Tuning the density of YAl3Ni2 (P6/mmm) through the biaxial strain in the (11-20) plane

The aim of this part of the work was to locate the biaxial strain in the (11-20) plane for which the density of YAl3Ni2 (P6/mmm) equals 5.42 g/cm³ within a tolerance of 0.01 g/cm³. The calculations were carried out with PBEsol in VASP 6.6.1. Since runs are possible only at -4.5, -3, -1.5 and 0 %, the answer is restricted to these values.

The search started from 0 %, which gives a value of 5.13 g/cm³. It is known that stretching a crystal usually lowers its density. As the current result was too low, this pointed to -3 % as the next setting, and the run there gave 5.32 g/cm³.

The straight line defined by the last two results crosses the target at approximately -4.6 %, so the next run was made at -4.5 %, the nearest available setting. It yields 5.42 g/cm³. This value lies within the tolerance, so the search was complete after three runs.